Among 14 films with (110) faces, a crystal with a band gap of 1.1 eV, within 0.2 eV, was sought. The band gap was calculated for one candidate at a time with PBEsol in the unnamed code. Earlier calculations give the following values of the mean nearest-neighbour distance for the candidates.

| candidate | crystal structure | film | mean nearest-neighbour distance (Å) |
|---|---|---|---|
| CuI(110) | zinc blende | 6.3 Å | 2.5280 |
| Ta8Au(110) | I4/mmm | 6.8 Å | 2.7900 |
| InP(110) | zinc blende | 16.6 Å | 2.5301 |
| Th5Si5S4O16(110) | – | 13 Å, S at the surface | 1.8294 |
| NbBiO4(110) | Cmc2_1 | 11.3 Å | 1.9765 |
| Al6Co5Ni4Cu5(110) | – | 10 Å, Ni at the surface | 2.3972 |
| InAu3Sb2(110) | I4/mmm | 5.6 Å | 2.7350 |
| Cu2SiS3(110) | Cmc2_1 | 16.3 Å | 2.1559 |
| Zn2NiPt(110) | – | 9 Å, Ni at the surface | 2.5119 |
| Cs3AlF6(110) | Fm-3m | 6.5 Å | 2.1301 |
| Ti(110) | fcc | 5.7 Å | 2.6934 |
| MgZnO2(110) | P4/mmm | 17.0 Å | 2.1123 |
| KF(110) | rock salt | 15.0 Å | 2.5922 |
| HfTiSi2Ge2(110) | F222 | 4.3 Å | 2.5658 |

The choice of candidates relied on earlier results for films with (110) faces, in which the band gap is mostly smaller where the mean nearest-neighbour distance is larger.

1. Starting with Cs3AlF6(110), the band gap comes out as 5.0 eV.
2. Too high. Moving to a larger mean nearest-neighbour distance, the next candidate is Ta8Au(110) (2.7900 Å), which yields 0.0 eV.
3. From a straight line through the previous two results, the target corresponds to a mean nearest-neighbour distance of about 2.6448 Å. Ti(110), at 2.6934 Å, is nearest among those left. Its result is 0.0 eV.
4. The result is too low. The next candidate, Zn2NiPt(110), has a smaller mean nearest-neighbour distance (2.5119 Å) and gives 0.0 eV.
5. Too low. Moving to a smaller mean nearest-neighbour distance, the next candidate is Al6Co5Ni4Cu5(110) (2.3972 Å), which yields 0.0 eV.
6. Since the value falls short of the target, Cu2SiS3(110) was taken next because of its smaller mean nearest-neighbour distance of 2.1559 Å. The result is 1.1 eV.

This crystal is the one sought, and the search ends after six runs.